## Search for a target formation energy among crystals that contain potassium

The aim is a crystal among 12 crystals that contain potassium whose formation energy is −3.57 eV/atom, within 0.10 eV/atom. The formation energy is obtained with r2SCAN in VASP for one candidate after another.

The table lists the volume per atom of each candidate from earlier calculations.

| candidate | structure | volume per atom (Å³) |
|---|---|---|
| RbKSn2O3 | R-3m | 22.4 |
| KAsTe2 | P4/mbm | 33.5 |
| KMgF3 | cubic perovskite | 12.5 |
| K5Cd2As3 | I4/mmm | 30.1 |
| KLaZr2O6 | I-42m | 13.9 |
| KBaTiNbO6 | F-43m | 12.8 |
| K3Ta3B2O12 | P-62m | 13.2 |
| K2GeSnBr6 | Pm | 35.2 |
| K2PtSi2 | P-3m1 | 37.3 |
| K2TeO3 | P-3 | 20.1 |
| KSrZrNbO6 | P4/nmm | 13.6 |
| CsKAg2F6 | I422 | 16.7 |

Earlier data on crystals that contain potassium show that the formation energy is mostly higher where the volume per atom is larger. This holds for crystals that contain potassium and directs the search. For RbKSn2O3, the first candidate, the formation energy comes out as −1.62 eV/atom. The target lies below this value, so KMgF3, at a smaller volume per atom of 12.5 Å³, is calculated next: −3.61 eV/atom. This is the crystal sought. The search took two runs.